ZnCdTe2 (P3m1): finding the share of Te replaced by As that gives the wanted lattice parameter a

I want to know at which share of Te replaced by As the lattice parameter a of ZnCdTe2 (P3m1) reaches 4.388 Å, within 0.008 Å. I answer this with r2SCAN calculations in VASP. The available runs cover 0, 5.56, 12.5 and 25 % and nothing in between.

At 25 % the result is 4.299 Å.

My first run used a setting at one end of the available range, and the value came out too low. That left only the settings on one side. I ran 12.5 % next, and it gave 4.390 Å. That is close enough, so no further runs were needed.